The product of resistivity and mean free path of CuPd (CsCl type) depends on the biaxial strain in the (110) plane. We seek the setting that gives 10.095 ×10⁻¹⁶ Ω m², within 0.040 ×10⁻¹⁶ Ω m², using calculations with r2SCAN in the unnamed code. The admissible settings for a run are -1.5, 0, +1.5 and +3 %. No other values can be treated.

Starting at 0 %, we obtain 9.928 ×10⁻¹⁶ Ω m².

The value falls short of the target, but one run does not tell us which way to proceed. We therefore try +3 %, which gives 10.374 ×10⁻¹⁶ Ω m².

From a linear estimate based on the last two runs, the target should be reached at about +1.1 %. The run at +1.5 %, the nearest possible setting, gives 10.077 ×10⁻¹⁶ Ω m².

The result is within the tolerance, so the target of 10.095 ×10⁻¹⁶ Ω m² is met and no further runs are needed.